**Searching over the shear strain between [110] and [001] to reach a target mean nearest-neighbour distance for Al2SbP (P-4m2)**

For Al2SbP (P-4m2), we looked for the shear strain between [110] and [001] at which the mean nearest-neighbour distance was 2.4677 Å, give or take 0.0005 Å. We ran PBEsol in GPAW at one setting after another. We could only run calculations at 0, +1.2, +2.4 and +3.6 %, so we limited the search to these settings.

At +3.6 %, the first calculation gave 2.4611 Å. We had started at one end of the range, and the result there was already too low. Because no setting lay further out on that side, the search could only continue in the other direction. The next run used +1.2 % and returned 2.4679 Å. That result fell within the tolerance of the target, and we ended the search after two runs.